Among 11 crystals of space group P-4m2 that contain nitrogen, we search for one with a density of 4.72 g/cm³, within 0.10 g/cm³, calculating each candidate in turn with LDA in CP2K. For each candidate, the table lists the mean atomic mass, which is known beforehand.

```
candidate,mean atomic mass (u)
AlInSb2N4,55.17
Ga2PN,46.11
Ni2NF,37.60
In2PN,68.66
B2PN,16.65
AlInB2N4,27.43
Ni2NCl,41.71
Ga2SbN,68.80
ScAlN2,24.99
Al2PN,24.74
GaSbN2,54.87
```

Earlier results for crystals of space group P-4m2 that contain nitrogen show that those with a higher mean atomic mass mostly have a higher density as well. This trend guides the choice of candidates.

We begin with Al2PN, which gives 2.87 g/cm³.

The result falls short. The next candidate, GaSbN2, has a higher mean atomic mass of 54.87 u and yields 6.30 g/cm³.

A linear estimate from the last two results points to a mean atomic mass near 40.99 u. The closest candidate left is Ni2NCl, at 41.71 u, which yields 5.79 g/cm³.

To bring the value down, we try AlInB2N4, with a mean atomic mass of 27.43 u, which is lower. It returns 5.18 g/cm³.

Since the value lies above the target, we choose ScAlN2 for its lower mean atomic mass, 24.99 u. Its result is 3.47 g/cm³.

After five runs, the search ends without a match. The results so far and the rule that guides the search put the mean atomic mass of the wanted crystal between 24.99 u and 27.43 u, yet none of the untried candidates falls in that range. The closest result belongs to AlInB2N4, at 5.18 g/cm³.